Selecting from films with (11-20) faces by their ionisation energies

Calculations with HSEsol, carried out in the unnamed plane-wave code for one candidate after another, are used to find which of 10 films with (11-20) faces has an ionisation energy of 5.56 eV within 0.05 eV. Before these calculations, all structures were relaxed with r2SCAN. Earlier calculations give the band gap of each candidate, as listed in the following table.

```
candidate          crystal structure              film  band gap (eV)
Ga2BSbAs2(11-20)                P3m1             3.9 Å           1.95
AlInBiAs(11-20)                  R3m            20.1 Å           0.59
Si3Sn(11-20)                    P3m1  10.0 Å, H-capped           1.67
Cs2O(11-20)                     R-3m             8.2 Å           1.65
Y2GaInN4(11-20)                 R-3m             8.4 Å           1.67
In5Sb2AsP2(11-20)                R3m             8.7 Å           1.41
In4CdSb4S(11-20)                 R3m             4.5 Å           1.75
Ga4SbAsP2(11-20)                 R3m            10.2 Å           1.16
HgZnTe2(11-20)                   R3m             6.7 Å           1.78
NaCrS2(11-20)                   R-3m             7.1 Å           1.46
```

For films with (11-20) faces, earlier results link a larger band gap to a higher ionisation energy in most cases. The choice of the next candidate follows this rule.

1. For AlInBiAs(11-20), the first candidate, the calculation gives 4.83 eV.
2. This is too low, so a crystal with a larger band gap comes next: Ga4SbAsP2(11-20), with 1.16 eV. It gives 5.25 eV.
3. A linear estimate from the two latest results places the target near a band gap of 1.58 eV. Among the remaining candidates, Cs2O(11-20) (1.65 eV) is closest, and its result is 2.62 eV.
4. Here the rule of thumb fails, as the value for Cs2O(11-20) has moved away from the target. Other factors besides the band gap must play a part, and further candidates are needed. With the last value too low, Ga2BSbAs2(11-20) is taken next, as its band gap (1.95 eV) is larger. The calculation yields 5.62 eV.
5. According to a straight line through the two most recent results, the target corresponds to a band gap of about 1.94 eV. Of the crystals not yet calculated, HgZnTe2(11-20), with 1.78 eV, lies nearest, and it gives 5.57 eV.

The crystal sought is therefore this one, found within the tolerance of the target after five runs.